### Pressure as a control on the density of MgAgAuSn (F-43m)

This section traces a search for the pressure at which the density of MgAgAuSn (F-43m) equals 9.837 g/cm³, within 0.030 g/cm³, based on SevenNet-0 calculations performed in SevenNet. It should be kept in mind that the calculations were restricted to 0, 1.5, 3 and 4.5 GPa.

At 0 GPa, the initial run returns 9.286 g/cm³. The current value is too low, and the physics offers a clear guide here: pressure raises the density. Following this, the search turns to 3 GPa, where the value is 9.659 g/cm³.

Fitting a straight line to the last two results gives an estimate of about 4.4 GPa. The nearest available choice is 4.5 GPa, where the calculation returns 9.820 g/cm³. That result is close enough to the target, so no further runs are needed. In total the search took three runs.